# Finding the pressure that gives Hf2WMo3N6 (P3m1) the wanted lattice parameter c

At what pressure does the lattice parameter c of Hf2WMo3N6 (P3m1) come to 17.154 Å (within 0.003 Å)? To find out, we ran r2SCAN calculations in VASP 6.6.1. Runs can only be done at the following settings: 0, 1.5, 3, 4.5 and 6 GPa.

We start at 0 GPa and get 17.173 Å.

Running 1.5 GPa next gives 17.156 Å. The choice of side comes from the fact that pressure usually shortens the lattice parameters, and the value before it was too high.

That lands within the tolerance, so we are done after two runs.